Which of the crystals that contain germanium has the wanted density of states near the Fermi level

I looked for a density of states near the Fermi level of 0.37 states/eV per atom, within 0.01 states/eV per atom, among 11 crystals that contain germanium. Each candidate was calculated in turn, using r2SCAN+rVV10 in VASP 6.6.1. All crystal structures come from an earlier relaxation with rVV10.

The mean atomic mass is already known for every candidate. Here it is:

```
candidate   structure  mean atomic mass (u)
GeSe        NiAs type                  75.8
ZrSi4Ge2C3       P3m1                  38.5
CdGeSe2         P-6m2                  85.7
CdGe2SnO5        P3m1                  50.7
GeSe2       CdI2 type                  76.9
Ga2Ge2Te5       P-3m1                 102.5
Si3Ge2SnC2       P3m1                  46.5
Ge2C3             R3m                  36.3
Si3Ge2PbC2       P3m1                  57.6
Si4Ge2PbC3       P3m1                  50.1
HgGeSe2         P-6m2                 107.8
```

Earlier results help here. For crystals that contain germanium, those with a higher mean atomic mass mostly show a higher density of states near the Fermi level. So the mean atomic mass guides the search. I started with Ge2C3, which gave 0.15 states/eV per atom. The result was below the target. So I went to a higher mean atomic mass and chose GeSe2 (76.9 u). That gave 0.20 states/eV per atom. That is too low, so I picked a crystal with a higher mean atomic mass: Ga2Ge2Te5, at 102.5 u. It gave 0.37 states/eV per atom. That matches 0.37 states/eV per atom within the tolerance. This is the one. It took three runs.